At which volume per atom does the pressure of Y (Pm-3m) reach -0.9 GPa, within 0.3 GPa? This is determined here through RPBE calculations in the unnamed plane-wave code. Calculations are available only at the following settings: 32.33, 33.799, 35.269, 38.208, 39.678 and 41.147 Å³.

The first run, at 41.147 Å³, gives -2.4 GPa. At this stage the result is too low. It is known that a smaller volume means a higher pressure. The search therefore moves to 39.678 Å³, where the value is -1.7 GPa.

On a linear estimate from the last two runs, about 38.0 Å³ is required. The run at 38.208 Å³, closest to this, gives -1.0 GPa. With this result inside the tolerance, the search stops.